We sought the strain along [110] under uniaxial stress at which the volume per atom of BeSe (zinc blende) reaches 16.757 Å³, within 0.020 Å³, using PBEsol calculations in VASP. Within this study, runs can be made at -2.4, -1.2, 0, +1.2 and +2.4 % and at no other setting.

Our initial setting of 0 % gives 16.921 Å³. At this stage the result was too high. It is known that stretching a crystal usually gives it more volume, so -1.2 % was chosen next, giving 16.802 Å³. The last step went in the right direction but not far enough, so we continued to -2.4 %, which gives 16.680 Å³. No setting reached the target of 16.757 Å³. The neighbouring settings -2.4 % and -1.2 % bracket it, but neither result lies within the tolerance. The closest is -1.2 %, with 16.802 Å³, and linear interpolation between the two results places the target at about -1.6 %.